Using VASP 6.6.1 with rev-vdW-DF2, the volume per atom is calculated for one of 10 crystals of space group C2/m that contain chlorine after another, until one comes within 0.3 Å³ of 22.7 Å³.

For every candidate, the mean atomic mass is known in advance. Here it is:

| candidate | mean atomic mass (u) |
|---|---|
| PbHClO | 64.91 |
| Mg3Bi2S2Cl8 | 55.91 |
| FeCl2 | 42.25 |
| CdFeCl4 | 51.68 |
| ZrHfBr4Cl2 | 82.53 |
| MnH4S2Cl2 | 21.55 |
| CrCl3 | 39.59 |
| InCuCl4 | 53.36 |
| Zn3Bi2S2Cl8 | 64.12 |
| FeNiCl4 | 42.72 |

In earlier results for crystals of space group C2/m that contain chlorine, the ones with a higher mean atomic mass mostly had a larger volume per atom as well. This serves as a guide for the search. The first crystal calculated is MnH4S2Cl2. Its volume per atom is 16.4 Å³. That is too low, so the next candidate has a higher mean atomic mass: CdFeCl4, with 51.68 u. It gives 22.8 Å³. That is close enough to 22.7 Å³, which makes this the crystal the search was after.